## Band gap search among crystals that contain hafnium

Task: find which of 11 crystals that contain hafnium has a band gap of 2.012 eV, within 0.200 eV. Band gap calculated one candidate at a time with HSE06 in VASP 6.6.1. Crystal structures were relaxed with r2SCAN before these calculations.

Known mean atomic mass for all candidates:

```
candidate  structure  mean atomic mass (u)
HfGe2N4        I-42d                    54
HfVW2O8        P-4m2                    60
HfSiO4         P-3m1                    45
Hf3SiO8         Cmmm                    58
ZrHfSnS6        P3m1                    65
ZrHf3O8        P-43m                    63
Zr2HfSiO8         Pm                    43
HfWO5             Pm                    63
HfS2          Pca2_1                    81
ZrHf2N2          R3m                    95
HfPbN2        P4/nmm                   103
```

For crystals that contain hafnium, earlier results give a trend: where the mean atomic mass is higher, the band gap is mostly smaller. The choice of candidates follows this.

1. Hf3SiO8 first. Result 4.431 eV.
2. Above target, so higher mean atomic mass next: HfS2, mean atomic mass 81 u, gives 1.987 eV.

Accepted as the crystal looked for. Total: two runs.